We look for a crystal with a Young's modulus of 205.82 GPa, give or take 7.00 GPa, among 10 crystals of 5 elements. The calculations use SevenNet-0+D3(BJ) in SevenNet 0.13.0 and are done for one candidate at a time.

We start from known values. The formation energy of each candidate has been calculated before, and the table shows the results.

| candidate | structure | formation energy (eV/atom) |
|---|---|---|
| Zn2CdHgTe2Se2 | Cmm2 | −0.4003 |
| NaLi3Ta2Nb2O12 | Cm | −2.4641 |
| YScSiGeO7 | P1 | −2.9858 |
| PH2C8SF3 | P-1 | −0.2700 |
| Ca12Bi2Sb3PO3 | Fmm2 | −1.6871 |
| BaSr2MgGe2O8 | P-3m1 | −2.6082 |
| BaSrZrTiO6 | F-43m | −3.2851 |
| YSc3Al4In4N12 | P3m1 | −0.9760 |
| Zn2BeCdTe2Se2 | Cmm2 | −0.4840 |
| Ba4Zr2HfPbO12 | I4/mmm | −3.0128 |

For crystals of 5 elements, earlier results suggest that the Young's modulus tends to be lower when the formation energy is higher. We let this guide the search.

The first candidate is BaSrZrTiO6, and its Young's modulus comes out as 223.74 GPa. Too high. We therefore choose Ba4Zr2HfPbO12, whose formation energy is higher (−3.0128 eV/atom), and find 209.21 GPa. This is the crystal we were looking for, so the search ends after two runs.